The aim is an isotopically pure lattice thermal conductivity at 300 K of 41.34 W/(m K) for GeO2 (rutile), within 1.00 W/(m K). The pressure required is searched for with PET-OMat-S in UPET 0.3.1. No settings other than 0, 4, 8 and 16 GPa were considered in the runs.

Starting at 8 GPa, a value of 47.62 W/(m K) is obtained.

The value is too high. Since one run does not show which way to go, a second run is made at 0 GPa, giving 34.22 W/(m K).

From the last two runs, a straight line suggests about 4.3 GPa. The closest setting available is 4 GPa, which yields 41.20 W/(m K).

The target of 41.34 W/(m K) is met within the tolerance, and the search is stopped.

All runs described above are listed below in the order in which they were made.

```
pressure (GPa)  lattice thermal conductivity at 300 K, single isotopes (W/(m K))
8                                                                          47.62
0                                                                          34.22
4                                                                          41.20
```